Search among crystals that contain cobalt for a target volume per atom

This search runs through 13 crystals that contain cobalt one at a time, calculating the volume per atom with PBEsol in the unnamed plane-wave code, until one gives 7.568 Å³ within 0.200 Å³.

The mean atomic mass of every candidate is already known and is listed below.

```
candidate	mean atomic mass (u)
CoNi2PtRu4 (P4/mmm)	96.96
Ti6Co2NiW3 (Cmmm)	84.61
LaCo2B2 (I4/mmm)	55.68
Fe5CoNi2 (Cmm2)	56.94
Ti3Co7Mo3 (R3m)	64.92
Y3Hf3CoHg2 (Amm2)	140.26
AlCo2Ag (P4/mmm)	63.18
Nb2Co7Mo4 (R3m)	75.55
Al4Co3Ni2Ru3 (P2/m)	58.78
Fe2Co3Ge (P-3m1)	60.19
CoB (Pnma)	34.87
Cd2Co3Ni3N2 (P-4m2)	60.57
Hf2CoCuGe2 (R3m)	104.12
```

The choice of the next candidate follows a trend from earlier results for crystals that contain cobalt: where the mean atomic mass is higher, the volume per atom is mostly larger as well.

The calculation for CoNi2PtRu4 comes first and yields 12.510 Å³. Above target, so the next candidate is Al4Co3Ni2Ru3, with a lower mean atomic mass of 58.78 u. It gives 11.899 Å³. The value is too high. The candidate CoB has a lower mean atomic mass, 34.87 u, and its result is 7.518 Å³. The search ends with this crystal.